Which of these 11 films that contain mercury has an ionisation energy of 5.63 eV, within 0.05 eV? I answered this with PBEsol calculations in Quantum ESPRESSO 7.5, one candidate after another.

From earlier calculations I already have the band gap for every candidate, listed below.

| candidate | crystal structure | film | band gap (eV) |
|---|---|---|---|
| HgCdTe2(11-20) | P3m1 | 6.9 Å | 1.405 |
| Hg3SeS2(010) | Cm | 12.6 Å | 0.320 |
| ZnCdHgSe3(11-20) | P3m1 | 4.2 Å | 1.698 |
| Cd4HgTe5(11-20) | R3m | 6.9 Å | 1.296 |
| Cd2HgSe2S(100) | Imm2 | 6.4 Å | 1.126 |
| Hg5SeS4(100) | I-4m2 | 4.2 Å | 1.100 |
| CaHgI2F2(11-20) | R-3m | 3.9 Å | 2.747 |
| Cd3HgTe4(010) | Cm | 6.9 Å | 1.595 |
| MgHg2SeS2(100) | I-4m2 | 6.3 Å | 1.016 |
| AlGaHgO4(11-20) | R3m | 6.3 Å | 1.681 |
| ZnHgSe2(11-20) | P3m1 | 6.2 Å | 1.495 |

Among films that contain mercury, a larger band gap has mostly gone with a higher ionisation energy in earlier results, so I let that guide which candidate to try.

For CaHgI2F2(11-20), the first candidate, I get 6.52 eV. That is too high, so I take a crystal with a smaller band gap: Cd3HgTe4(010), with 1.595 eV. It gives 5.38 eV. Drawing a straight line through the two most recent results, the target corresponds to a band gap of roughly 1.848 eV. Of the candidates left, ZnCdHgSe3(11-20) (1.698 eV) is nearest, and its result is 5.64 eV. That matches the target of 5.63 eV, so the search ends here after three runs.